## Biaxial strain in the (001) plane as a route to a target density in Ba2HfTiO6 (Fm-3m)

This search looks for the biaxial strain in the (001) plane at which the density of Ba2HfTiO6 (Fm-3m) equals 7.51 g/cm³, to within 0.02 g/cm³. All runs are done with PBEsol in the unnamed code. Only -3, -2, -1 and 0 % are possible as settings for the runs.

Starting at -2 %, the calculation gives 7.61 g/cm³. So far the result is too high. It is known that stretching a crystal usually lowers its density. This points to -1 % as the next setting, which gives 7.51 g/cm³. This result is close enough to the target, so no further run is needed.